### Biaxial strain in the (0001) plane needed for a given volume per atom in TiSe2 (CdI2 type)

For TiSe2 (CdI2 type), the biaxial strain in the (0001) plane is sought at which the volume per atom comes to 20.25 Å³ (within 0.03 Å³). The runs use PBE+D3(BJ) in VASP. Only the settings -2.4, -1.6, -0.8 and 0 % are available for runs.

First run: −2.4 %, giving 19.81 Å³.

The result so far is too low. As stretching a crystal usually gives it more volume, the search moves to −0.8 %, which yields 20.25 Å³. The result is close enough to 20.25 Å³, and the search is complete after two runs.